# Screening crystals of three elements for a target elastic constant C44

For 11 crystals of three elements I look for an elastic constant C44 of 15 GPa, allowing 2 GPa. The elastic constant C44 is calculated in CP2K with PBE+D4, one candidate after another.

I list the formation energy of each candidate as found in earlier calculations.

<table>
<tr><th>candidate</th><th>formation energy (eV/atom)</th></tr>
<tr><td>Ga2TeSe (P-6m2)</td><td>-0.4559</td></tr>
<tr><td>Al2SbP (P-4m2)</td><td>-0.2756</td></tr>
<tr><td>InSbSe3 (R3m)</td><td>-0.3933</td></tr>
<tr><td>In2SeS (P-6m2)</td><td>-0.5627</td></tr>
<tr><td>Al2SbAs (P-4m2)</td><td>-0.2371</td></tr>
<tr><td>La2Se2S (P-6m2)</td><td>-1.7928</td></tr>
<tr><td>Li4SeS (R-3m)</td><td>-1.3270</td></tr>
<tr><td>MgZnSe2 (R3m)</td><td>-0.9198</td></tr>
<tr><td>K3SbTe4 (I-43m)</td><td>-0.5871</td></tr>
<tr><td>Al3SbAs2 (I-4m2)</td><td>-0.2782</td></tr>
<tr><td>Al2SeS (P-6m2)</td><td>-0.8146</td></tr>
</table>

Among crystals of three elements, a higher formation energy has mostly gone with a higher elastic constant C44 in earlier results. I let this guide which candidate to try.

Beginning with Al2SbAs, I get 45 GPa. The value exceeds the target. Next comes MgZnSe2, with a lower formation energy of -0.9198 eV/atom, and it gives 15 GPa. This crystal meets the target of 15 GPa, so the search ends here.